Goal: the pressure where Si6GeSn (P-42m)'s lattice parameter c comes to 5.609 Å, within 0.006 Å. Calculations are done with SevenNet-0 in SevenNet 0.13.0. Runs are possible only at 0, 1.5, 3 and 6 GPa.

The first run is at 0 GPa. It gives 5.645 Å. The result is too high. Recall that pressure usually shortens the lattice parameters. We therefore try 1.5 GPa and get 5.611 Å. The run at 1.5 GPa gives 5.611 Å, which meets the target of 5.609 Å.